Among 10 crystals of space group I-4m2, one with a density of 6.324 g/cm³ is sought, within 0.200 g/cm³. The candidates are calculated one by one with RPBE in Quantum ESPRESSO.

The mean atomic mass is already known for each candidate. It is listed below.

| candidate | mean atomic mass (u) |
|---|---|
| GeSnO4 | 42.6 |
| ZrGeO4 | 38.0 |
| LaFePtSn2 | 125.5 |
| ZrHfO4 | 55.6 |
| ZrTiO4 | 33.8 |
| TiMoN | 52.6 |
| TiSiN | 30.0 |
| LaFePtSi2 | 89.2 |
| ZrSiO4 | 30.6 |
| WGeO4 | 53.4 |

For crystals of space group I-4m2, earlier data link mean atomic mass and density. A higher mean atomic mass mostly comes with a higher density. The search follows this link. The first crystal tried is GeSnO4, with a density of 5.512 g/cm³. The value is too low. The next crystal, ZrHfO4, has a higher mean atomic mass of 55.6 u. The result is 6.283 g/cm³. This crystal reaches 6.324 g/cm³ within the tolerance. The search stops here.